A value of the pressure is looked for at which the lattice parameter c of InAuTe2 (P-6m2) lies within 0.04 Å of 20.48 Å. The calculations are done in VASP with LDA. It should be kept in mind that runs are possible at 0, 0.5, 1 and 2 GPa and at no other settings.

The search is started at 0 GPa, where 21.33 Å is obtained. A value that is too high has been obtained. As pressure usually shortens the lattice parameters, the next run is made at 1 GPa. This run yields 20.97 Å.

The next setting is found with a straight line through the last two runs, which meets the target at about 2.36 GPa. At 2 GPa, the nearest setting available, a value of 20.47 Å is obtained. This is within the tolerance, so the search is complete.